For Ga4Se3S (P3m1), which biaxial strain in the (0001) plane brings the minimum direct gap to 1.360 eV, within 0.060 eV? We calculate it with PBE+D3(BJ), using GPAW 26.7.0. Any run has to use one of -3.6, -2.4, -1.2 and 0 %. Settings in between are not available.

At −3.6 % the result is 1.763 eV. The first run used an end of the available range and gave a value above the target. Only settings on one side remain, so −2.4 % is run next. It gives 1.467 eV.

We moved toward the target but not far enough. The next run, at −1.2 %, gives 1.176 eV. The two neighbouring settings −2.4 % and −1.2 % give results on either side of 1.360 eV, and both are outside the tolerance. −2.4 % is the nearer of the two, with 1.467 eV. If we connect the two results with a straight line, it meets 1.360 eV at about −2.0 %.